The task is to find, among 11 crystals that contain zirconium, one with a formation energy of −1.2450 eV/atom, within 0.1000 eV/atom. Candidates are calculated one by one with PBE in CP2K.

Earlier calculations give the mean nearest-neighbour distance for each candidate. The values are listed below.

```
candidate            mean nearest-neighbour distance (Å)
ZrWC (P3m1)                                         2.19
ZrTi3O8 (Cmmm)                                      1.98
Zr2Hf2C3N (R-3m)                                    2.31
ZrHfSe4 (Pmmn)                                      2.69
Zr4Pt3RuSi4 (Pm)                                    2.57
Zr2HfPb3O9 (P4/mmm)                                 2.26
Ca2ZrTiO6 (P4mm)                                    2.01
KLaZr2O6 (Pmm2)                                     2.20
ZrNiSi2Ge2 (F222)                                   2.70
Zr2HfTiO8 (P1)                                      2.00
ZrHfGe2O8 (P2)                                      1.94
```

Earlier work on crystals that contain zirconium links mean nearest-neighbour distance to formation energy. A larger mean nearest-neighbour distance mostly comes with a higher formation energy. The choice of candidates follows this. The first candidate is ZrHfGe2O8. Its formation energy comes out at −2.4092 eV/atom. Too low. Next comes KLaZr2O6, whose mean nearest-neighbour distance is larger at 2.20 Å. Its result is −3.1852 eV/atom. Contrary to the rule of thumb, KLaZr2O6 moved the result away from the target. The mean nearest-neighbour distance does not account for everything. More candidates follow. Since the result is too low, the next choice is ZrHfSe4, with a larger mean nearest-neighbour distance of 2.69 Å. The calculation gives −1.0651 eV/atom. Since the result is too high, the next choice is Zr4Pt3RuSi4, with a smaller mean nearest-neighbour distance of 2.57 Å. The calculation gives −1.1102 eV/atom. Above target. We move to a smaller mean nearest-neighbour distance and calculate Zr2Hf2C3N, at 2.31 Å. This gives −1.2455 eV/atom. Its result meets the target of −1.2450 eV/atom. This crystal is the answer.